Calculations with PBEsol in VASP are used to identify the biaxial strain in the (0001) plane that brings the band gap of CaZn2P2 (P-3m1) to 0.695 eV, within 0.006 eV. Calculations can be performed only at the following settings: -2, -1, 0, +1 and +2 %.

The search begins at 0 %, where the result is 0.721 eV. The value exceeds the target, but one run gives no indication of the direction to take. A second run at +1 % gives 0.691 eV. With this result the target of 0.695 eV is met within the tolerance, and the search is complete. Interpolation between the runs places the exact value of 0.695 eV at about +0.87 %.